For 11 crystals that contain tin, the aim was to find one with a shear modulus of 12 GPa, within 1 GPa. The shear modulus was obtained one candidate at a time, with rVV10 in the unnamed plane-wave code. For each candidate the volume per atom was known beforehand from earlier calculations, as shown in the following table.

```
candidate         volume per atom (Å³)
ZrSn3S8 (P-3m1)                 23.454
GeSnS2 (Pmc2_1)                 24.041
PtSnS4 (P2/m)                   21.302
MoSnS4 (P2/m)                   21.528
SnI2 (R-3m)                     41.646
GeSnSe2 (Pmc2_1)                26.931
SnO (P4/nmm)                    18.714
GeSnO4 (Cmmm)                   11.269
GeSnI4 (P2/m)                   39.273
Ge7SnSe8 (Cm)                   25.526
GeSnTe2 (Pmc2_1)                31.951
```

For crystals that contain tin, a larger volume per atom has been found in earlier results to go mostly with a lower shear modulus. The choice was guided by this.

1. The first candidate taken was GeSnI4, and its shear modulus came out as 8 GPa.
2. To bring the result up, GeSnTe2 was taken next, as its volume per atom of 31.951 Å³ is smaller. It gave 12 GPa.

The search ended with GeSnTe2: its value of 12 GPa meets the target, after two runs.